I am looking for a crystal among 12 crystals that contain cadmium whose band gap is 1.91 eV, give or take 0.08 eV. Each candidate is calculated separately with PBE in Quantum ESPRESSO 7.5.

For each candidate, the formation energy is known from earlier calculations:

| candidate | structure | formation energy (eV/atom) |
|---|---|---|
| CdAg2 | Immm | -0.055 |
| CdCuO2 | P4/mmm | -0.665 |
| ZnCd2CuO4 | Pm | -0.887 |
| Mg4CdO5 | Cm | -2.266 |
| CdZnS2 | P6_3mc | -0.698 |
| Al9CdFeMo | P-6m2 | -0.063 |
| CsLiCdF4 | P4/mmm | -2.330 |
| Zn2CdSe2S | Cm | -0.688 |
| Zn5CdO6 | P-4m2 | -1.328 |
| KCdCl3 | cubic perovskite | -1.446 |
| MgZnCdHgSe4 | Pm | -0.679 |
| Zn11Cd | Pmm2 | 0.040 |

Earlier results for crystals that contain cadmium show that those with a higher formation energy mostly have a smaller band gap. This relation guides the choice among the candidates.

First run: Zn11Cd, giving 0.00 eV.

The value lies below the target, which points to a lower formation energy. The next candidate is KCdCl3, with -1.446 eV/atom, and it yields 1.75 eV.

Since the result is below the target, I picked a crystal with a lower formation energy: Mg4CdO5, at -2.266 eV/atom. It gives 1.88 eV.

The result meets the target value 1.91 eV, so this is the crystal I was looking for.